### Fermi velocity of Ag (fcc) as a function of biaxial strain in the (110) plane

We search for the biaxial strain in the (110) plane that brings the Fermi velocity of Ag (fcc) to 14.376 ×10⁵ m/s within 0.008 ×10⁵ m/s, using MS-B86bl in VASP 6.6.1. The setup permits calculations at -1.5, -0.75, 0, +0.75 and +1.5 % and at no other settings.

A first calculation at +0.75 % returns 14.269 ×10⁵ m/s.

The value falls short of the target. A single run gives no direction, so we try −0.75 % next and get 14.342 ×10⁵ m/s.

From the last two runs, a linear estimate gives about −1.45 %. The closest setting is −1.5 %, and it gives 14.375 ×10⁵ m/s.

The result lies within the tolerance, which ends the search after three runs.